# Al2InSbAs2 (Imm2): locating the share of Al replaced by Ga that yields a chosen band gap

For Al2InSbAs2 (Imm2), the share of Al replaced by Ga is sought at which the band gap equals 0.90 eV to within 0.03 eV. The band gap is calculated with r2SCAN using GPAW. It should be recorded that runs were possible at 0, 25, 50 and 75 % and at no other settings.

The series began at 75 %, with a result of 0.32 eV. Because the first run was made at the extreme setting and its result was too low, the search can proceed in one direction only. The run at 50 % followed and gave 0.54 eV. A straight line through the last two runs reaches the target at about 9 %. The nearest available setting, 0 %, gave 0.90 eV. This result falls within the accepted tolerance around the target of 0.90 eV. No further setting was tested.